So, for AlBN2 (Cm): which biaxial strain in the (100) plane brings its in-plane stress to −8.4 GPa, to within 0.9 GPa? We'll work it out with PBEsol, using VASP. The runs are limited to -1.6, -0.8, +0.8 and +1.6 %, with nothing in between.

We start at +0.8 % and get 4.3 GPa. So far the result is too high. The physics helps here: more stretching needs more tensile stress. Following that, we pick −0.8 %, which comes out at −4.3 GPa. A linear estimate based on the last two runs says about −1.56 %. The nearest setting we have is −1.6 %, giving −8.7 GPa. That lands inside the tolerance around the target of −8.4 GPa, so we stop.